Which of 9 crystals that contain hafnium has a formation energy of -3.42 eV/atom, within 0.10 eV/atom? Candidates are calculated one by one with optB88-vdW in SIESTA 5.4.2. For each candidate, mean nearest-neighbour distance is already known from earlier calculations:

| candidate | structure | mean nearest-neighbour distance (Å) |
|---|---|---|
| Zr2HfMoC4 | Cm | 2.27 |
| HfTi3O8 | I-42m | 1.91 |
| ZrHf2C3 | I4/mmm | 2.33 |
| HfMoO5 | I4mm | 1.87 |
| Hf3GeO8 | Cm | 1.96 |
| HfO2 | I4_1/amd | 2.07 |
| HfFeB | P-62m | 2.33 |
| HfNbW4C6 | P3m1 | 2.21 |
| HfTa3Si8 | Amm2 | 2.55 |

For crystals that contain hafnium, a larger mean nearest-neighbour distance has mostly gone with a higher formation energy in earlier results. That trend steers the selection.

Starting with Hf3GeO8, the formation energy comes out as -3.17 eV/atom. This is too high, so a crystal with a smaller mean nearest-neighbour distance comes next: HfTi3O8, whose mean nearest-neighbour distance is 1.91 Å. It gives -3.48 eV/atom. The result is close enough to -3.42 eV/atom, so this crystal is the one. Search finished.